# Finding the biaxial strain in the (0001) plane that gives ZrSiC2 (P6_3mc) a target effective hole mass

Target: an effective hole mass of 0.81 mₑ for ZrSiC2 (P6_3mc), give or take 0.02 mₑ. The setting to find is the biaxial strain in the (0001) plane. Calculations are done with PBEsol in GPAW. The available settings are -2.4, -1.2, 0, +1.2 and +2.4 %. There are no runs at any other setting.

Starting point: 0 %, which gives 0.69 mₑ.

+2.4 % next, since the result is too low and a single run shows no direction. It gives 0.87 mₑ.

A straight line through the last two runs reaches the target at about +1.6 %. The nearest available setting is +1.2 %, which gives 0.77 mₑ.

Between +1.2 % and +2.4 % there is no further setting, and the target of 0.81 mₑ lies between their results. Neither is close enough. The nearest is +1.2 % with 0.77 mₑ, and a straight line through the two results crosses 0.81 mₑ at about +1.7 %.

For reference, the runs just described, in the order they were carried out:

```json
[
  {"strain (%)": 0, "hole mass (mₑ)": 0.69},
  {"strain (%)": 2.4, "hole mass (mₑ)": 0.87},
  {"strain (%)": 1.2, "hole mass (mₑ)": 0.77}
]
```